# Tuning the lattice parameter a of MgZn3O4 (Amm2) by share of Zn replaced by Cd

The question addressed is which share of Zn replaced by Cd brings the lattice parameter a of MgZn3O4 (Amm2) to 3.26 Å, within 0.01 Å. Answers are obtained from r2SCAN calculations carried out in VASP. Within this study, a crystal can be evaluated at 0, 33.3, 66.7 and 100 % only.

The first run, at 33.3 %, gives 3.32 Å.

This is above the target, and a single run does not show in which direction to move. A second run is therefore made at 0 %, giving 3.26 Å.

This is within the tolerance around the target, and no further runs are needed. The search required two runs in total.